## The mean nearest-neighbour distance of Ta3WN4 (Imm2) as the biaxial strain in the (010) plane is varied

Using VASP and PBEsol, we look for the biaxial strain in the (010) plane at which the calculated mean nearest-neighbour distance of Ta3WN4 (Imm2) equals 2.1998 Å, allowing a deviation of 0.0020 Å. You are limited to the settings -2, -1, 0, +1 and +2 %, and no runs can be made at values in between.

A first run at +1 % gives a value of 2.2084 Å. Since the value is too high and stretching a crystal usually moves its atoms apart, there is no need to test settings on the other side. The next run, at -1 %, produces 2.1908 Å. A straight line through the last two runs reaches the target at about 0.0 %. The nearest available setting is 0 %, and it gives 2.1995 Å. Since the value now falls within the tolerance, no further runs are needed, and the search finishes after three runs.

The runs discussed so far are summarised below, in the sequence in which they were performed.

```
strain (%)  mean nearest-neighbour distance (Å)
1                                        2.2084
-1                                       2.1908
0                                        2.1995
```